We search 11 crystals of space group Pm that contain nitrogen for a band gap of 0.513 eV, allowing a tolerance of 0.090 eV. Each candidate is treated individually with Quantum ESPRESSO at the PBEsol level. The mean nearest-neighbour distance of each candidate, known from earlier calculations, is listed below.

| candidate | mean nearest-neighbour distance (Å) |
|---|---|
| YScGa2N4 | 2.00 |
| YSc2AlN4 | 2.03 |
| YScAl4N6 | 2.09 |
| TaNbVCN2 | 2.05 |
| YSc4InN6 | 2.23 |
| Cs2PNO6 | 1.70 |
| Ti4NbRuC3N3 | 2.09 |
| ScAl2InN4 | 1.94 |
| Hf2GeN4 | 1.95 |
| In3P2N | 2.32 |
| Al2GaAsN4 | 1.91 |

Earlier results for crystals of space group Pm that contain nitrogen show that those with a larger mean nearest-neighbour distance mostly have a smaller band gap. This tendency guides the choice of candidates.

The initial candidate, YScGa2N4, returns a band gap of 1.712 eV.

With the result too high, YSc4InN6 is selected for its larger mean nearest-neighbour distance (2.23 Å). Its calculated value is 0.466 eV.

Its result meets the target of 0.513 eV, so this is the crystal that was looked for.